This search concerns FeSbO2F2 (C2/c): which biaxial strain in the (001) plane brings its density to 5.334 g/cm³, within 0.010 g/cm³? Each run is a calculation with PBEsol in GPAW. The available settings are limited to -1.6, -0.8, 0, +0.8 and +1.6 %, and no runs can be made at other values.

A first run is made at 0 %. It gives 5.281 g/cm³. It is known that stretching a crystal usually lowers its density. With the current value too low, this points to -0.8 % as the next setting, which gives 5.338 g/cm³. Since this is within the tolerance, the search is closed, having taken two runs in total. For exactly 5.334 g/cm³, interpolation between the runs gives a setting of about -0.744 %.